Finding a target minimum direct gap among crystals of four elements

Among 10 crystals of four elements, we look for a minimum direct gap of 0.87 eV, within 0.05 eV. Calculations with optB86b-vdW in VASP test the candidates one after another. The structures were relaxed beforehand with PBE+D3(BJ), a different method. We already have the mean atomic mass for all candidates:

| candidate | mean atomic mass (u) |
|---|---|
| InAgI2Br2 (P2/m) | 106.05 |
| YBiSe2S (R3m) | 97.58 |
| BiSbTeSe2 (C2/m) | 123.26 |
| Ga3InSe2S2 (P3m1) | 68.26 |
| NaNbSb2O6 (P4mm) | 45.54 |
| MgAu2SiS4 (Pmn2_1) | 71.82 |
| GaIn3TeSe3 (Cm) | 97.34 |
| BiSbTe2S (R3m) | 123.60 |
| W2MoSe2S4 (Cm) | 83.31 |
| Al4Te2SeS (P3m1) | 59.27 |

The choice is guided by earlier results. In crystals of four elements, a higher mean atomic mass mostly comes with a smaller minimum direct gap.

The first candidate is MgAu2SiS4. Its minimum direct gap comes out at 1.80 eV. The value is above the target. Next is BiSbTeSe2, with a higher mean atomic mass of 123.26 u. It gives 0.24 eV. Linear estimate: mean atomic mass near 102.49 u. Of the remaining crystals, InAgI2Br2 is closest (106.05 u). The calculation gives 0.84 eV. It meets the tolerance. This crystal is the answer, found after three runs.